Search among crystals that contain nickel for a target elastic constant C33

Using PET-OMat-S in UPET, we calculate the elastic constant C33 of 10 crystals that contain nickel one by one until one reaches 383 GPa within 9 GPa.

Earlier calculations have already provided the formation energy of every candidate:

| candidate | formation energy (eV/atom) |
|---|---|
| FeCo4Ni3 (P-4m2) | -0.021 |
| CdNi4Ge (P-6m2) | -0.008 |
| Ni2RhRu (P3m1) | 0.101 |
| FeNi3Pt4 (P4mm) | -0.110 |
| CdNiS2 (R3m) | -0.326 |
| Ni3Au (R-3m) | 0.169 |
| NiPdBi2 (P-3m1) | -0.152 |
| Hf2NiRu (P4/mmm) | -0.582 |
| Ni7CuC2 (P4/mmm) | 0.222 |
| NiRu7 (P4/mmm) | 0.469 |

Among crystals that contain nickel, a higher formation energy has mostly gone with a higher elastic constant C33 in earlier results, and the choice follows this. The first candidate is Hf2NiRu, with an elastic constant C33 of 215 GPa. This is too low, so next is a crystal with a higher formation energy: FeCo4Ni3, with -0.021 eV/atom. It gives 247 GPa. Too low. We move to a higher formation energy and take NiRu7 (0.469 eV/atom), which gives 380 GPa. NiRu7 meets the target with 380 GPa, after three runs.